Calculations with PET-OMat-S in UPET 0.3.1 are used, one candidate at a time, to find which of 16 crystals of space group Amm2 has a shear modulus of 213.5 GPa to within 5.0 GPa. From earlier calculations, the volume per atom is available for every candidate. These values appear in the table that follows.

```
candidate    volume per atom (Å³)
Hf2MnAl2Mo                   16.7
Pd5PtSi2Ge                   15.0
Zn3GaNi3As                   13.2
Ni2CuSn                      13.3
Zr2VIr3Si3                   15.5
La2AuPt3Sn4                  23.8
Zr3HfCN3                     12.3
Al4As3P                      22.8
TaCr2WP4                     13.8
Ti3WSi8                      14.3
Co3Cu3W2                     12.2
Ge3Pb4C                      29.7
WMoSi2Ge2                    14.5
ZrNbZn2                      17.7
TaNb4N5                      11.1
MnFeNi3Pd3                   13.1
```

Among crystals of space group Amm2, a larger volume per atom has mostly gone with a lower shear modulus in earlier results, and the choice of candidates follows this.

A first calculation for La2AuPt3Sn4 yields 15.9 GPa. The result is too low, so the next candidate should have a smaller volume per atom: Co3Cu3W2, at 12.2 Å³, which gives 78.0 GPa. Next comes TaNb4N5, chosen for its smaller volume per atom of 11.1 Å³ because the last result was too low, and it yields 213.8 GPa. With this result inside the tolerance, the search among crystals ends after three runs.